It is to be determined at which share of Si replaced by C the bulk modulus of Si (diamond) is 475.05 GPa, with a tolerance of 20.00 GPa. LDA calculations in SIESTA are used for this. Only the settings 0, 37.5, 62.5, 75 and 100 % are available for the runs.

A first run was made at 0 %, giving 96.27 GPa.

The first run used an extreme setting and gave too low a value. The search can therefore proceed in one direction only, and 37.5 % is selected next. The result is 170.45 GPa.

Since the last step moved in the right direction but fell short, a run further on, at 62.5 %, was made and gave 256.30 GPa.

The direction of the last step was correct, but it did not go far enough. At 100 %, further on, 465.52 GPa was obtained.

This agrees with the target of 475.05 GPa within the tolerance. The search is therefore completed, after four runs.